We sought the pressure at which the volume per atom of SrSe (rock salt) reaches 27.19 Å³, within 0.20 Å³, using PET-OMat-S calculations in UPET. Runs can be carried out only at 0, 2, 4 and 8 GPa, with no intermediate settings.

At 0 GPa, the initial run returns 31.33 Å³. With the current value too high, the choice of the next setting follows from the fact that pressure lowers the volume per atom. Accordingly, 2 GPa is calculated next and yields 29.94 Å³. The last step went in the right direction but not far enough, so we continued further to 4 GPa, which gives 28.84 Å³. From a straight line through the last two points, the target should lie at roughly 7.0 GPa. The run at 8 GPa, the nearest setting available, yields 27.10 Å³. The value is within the tolerance, which ends the search.

All runs described above are summarised below, listed in the sequence in which they were performed.

\begin{tabular}{lr}
\hline
pressure (GPa) & volume per atom (Å³) \\
\hline
0 & 31.33 \\
2 & 29.94 \\
4 & 28.84 \\
8 & 27.10 \\
\hline
\end{tabular}